The density of states near the Fermi level of Co (fcc) is to be brought to 1.39 states/eV per atom (tolerance 0.02 states/eV per atom) by varying the share of Co replaced by Pt. Each run uses PBEsol in VASP. Only the following settings are open for runs: 0, 12.5, 50, 87.5 and 100 %.

The first calculation, at 100 %, yields 1.53 states/eV per atom. The starting setting was the end of the available range, and its value was too high. The search can move in one direction only. Next: 87.5 %, giving 1.38 states/eV per atom. The target was 1.39 states/eV per atom, and this result is within tolerance. Done.